At which biaxial strain in the (0001) plane does the minimum optical phonon frequency of ScAlN2 (P3m1) reach 217.8 cm⁻¹, within 1.0 cm⁻¹? PBEsol calculations in Quantum ESPRESSO answer this. You can run the calculation at 0, +0.8, +1.6 and +2.4 %, but at no other setting.

Starting point: 0 %, giving 209.4 cm⁻¹.

With the starting setting at one end of the range giving too low a value, all remaining candidates lie on one side. Running +0.8 % gives 217.4 cm⁻¹. The result is close enough to 217.8 cm⁻¹, and the search ends here.